The task in this entry is to find the biaxial strain in the (0001) plane at which the mean nearest-neighbour distance of AlN (wurtzite) comes to 1.9150 Å, with a tolerance of 0.0020 Å. I use WC in SIESTA. Calculations can be done at -1.2, 0, +1.2 and +2.4 % and at no other settings.

I start at 0 % and obtain 1.8960 Å. I next try +2.4 %, because the current value is too low and stretching a crystal usually moves its atoms apart. The run gives 1.9163 Å.

This is within the tolerance, so I stop here. Interpolation between the runs puts exactly 1.9150 Å at about +2.25 %.